This part of the work searches over biaxial strain in its plane for NbReS4 (single layer) until its mean nearest-neighbour distance matches 2.3866 Å to within 0.0003 Å, using CHGNet 0.3.0+D3(BJ) calculations in the chgnet package. Runs are only possible at 0, +0.8, +1.6 and +2.4 %.

At 0 %, the starting point, the result is 2.3860 Å. So far the result is too low. Since stretching a crystal usually moves its atoms apart, we moved to +1.6 % next, and that gave 2.3954 Å. The target sits between the values at 0 % and +1.6 %. A run at +0.8 %, between those two, gives 2.3868 Å. We are now within the tolerance of the target, so no further runs are needed. In total the search took three runs. For exactly 2.3866 Å, interpolation between the runs gives a setting of about +0.600 %.